### Searching crystals that contain oxygen for a chosen effective electron mass

Among 12 crystals that contain oxygen, we looked for a crystal whose effective electron mass came to 0.60 mₑ, to within 0.04 mₑ, running optB88-vdW in CP2K 2026.2 for one candidate at a time. The structures we used had already been relaxed with PBEsol, a different method from the one used here.

Here is the minimum direct gap for each candidate, as known from earlier calculations.

| candidate | structure | minimum direct gap (eV) |
|---|---|---|
| Si3GeO8 | Immm | 3.84 |
| ZrPbSeO2 | P4/mmm | 1.14 |
| Ga2O3 | R-3c | 2.95 |
| LiInO2 | P4_12_12 | 1.80 |
| LaTa2AgO7 | I-4m2 | 1.32 |
| Ta2O5 | Pmm2 | 2.73 |
| La2SeO2 | P-3m1 | 2.78 |
| Y3TaO7 | C222_1 | 3.85 |
| Ga2O3 | C2/m | 2.27 |
| TaNbO5 | P2_1/m | 2.78 |
| HfO2 | P2_1/c | 4.12 |
| LiAlO2 | P4_12_12 | 4.81 |

Earlier work on crystals that contain oxygen had shown that a larger minimum direct gap mostly meant a larger effective electron mass, so we chose accordingly.

We started with LiInO2, which gave 0.34 mₑ.

With the result below the target, we chose Ta2O5, which had a larger minimum direct gap at 2.73 eV, and got 0.59 mₑ.

That matched the target of 0.60 mₑ, and the search ended after two runs.